The target is a lattice parameter a of 5.09 Å for ScGaO3 (R32), within 0.01 Å. The corresponding pressure is located by a sequence of PET-OMAD-S calculations in UPET. The available runs are restricted to 0, 4, 8 and 16 GPa, and no intermediate settings can be computed.

The initial run is made at 0 GPa and yields 5.14 Å.

The current value is too high. It is known that pressure usually shortens the lattice parameters. The search therefore moves to 8 GPa, which yields 5.09 Å. The target, 5.09 Å, is thus reached within the tolerance after two runs.